## Adjusting pressure to obtain a given minimum direct gap for SiGe (zinc blende)

For SiGe (zinc blende), we seek the pressure that brings the minimum direct gap to 1.51 eV, allowing a deviation of 0.04 eV. The values come from SIESTA calculations with WC. Calculations are available at 0, 1.5, 3, 4.5 and 6 GPa and at no other settings.

The search opens with a run at 1.5 GPa, which gives 1.74 eV. Too high as it stands, the result leaves open which direction to take, so a second calculation follows at 0 GPa. It yields 1.52 eV. Since this falls within the tolerance, the search is complete.